This search looks for the pressure that gives CuSn (NiAs type) a density of 8.77 g/cm³, within 0.03 g/cm³. Each run is a calculation with PBEsol in VASP. The calculations could be run only at 0, 3, 6 and 9 GPa.

We start at 0 GPa. The result is 8.26 g/cm³. So far the value is too low. Physics tells us that pressure raises the density. That points the search toward 6 GPa. The run there gives 8.75 g/cm³. This meets the target closely enough, and the search ends.